Which of 11 crystals that contain cadmium has a volume per atom of 26.61 Å³, within 0.60 Å³? The volume per atom is calculated for one candidate at a time with PBEsol in GPAW 26.7.0.

Known beforehand is the mean atomic mass of every candidate:

| candidate | structure | mean atomic mass (u) |
|---|---|---|
| MgCdS2 | P3m1 | 50.21 |
| MgCdSe2 | R-3m | 73.66 |
| CdSe | wurtzite | 95.69 |
| CdCu2SnO4 | C2/m | 52.78 |
| TaCdO3 | cubic perovskite | 68.27 |
| LiCdSn | P6_3/mmc | 79.35 |
| CdHgS2 | F-43m | 94.28 |
| LuCdSn | half-Heusler | 135.36 |
| CsCdBr2Cl | P4/mmm | 88.12 |
| RbYCdN2 | Ima2 | 62.96 |
| Cd2SeS | P6_3mc | 83.96 |

Earlier results for crystals that contain cadmium show that a higher mean atomic mass mostly goes with a larger volume per atom. This guides the choice among the candidates.

1. The search starts with CsCdBr2Cl. The result is 31.25 Å³.
2. The value is too high. So the next pick is RbYCdN2, whose mean atomic mass is lower, at 62.96 u. It gives 23.79 Å³.
3. Joining the last two results with a straight line gives a target mean atomic mass of about 72.47 u. Next is MgCdSe2, the closest left at 73.66 u. It gives 21.30 Å³.
4. MgCdSe2 moved the result the wrong way despite its mean atomic mass. The mean atomic mass does not decide everything. The search continues. As the result is too low, we proceed to Cd2SeS, whose mean atomic mass of 83.96 u is higher. The calculation gives 26.26 Å³.

This is the crystal that was sought. The search ends.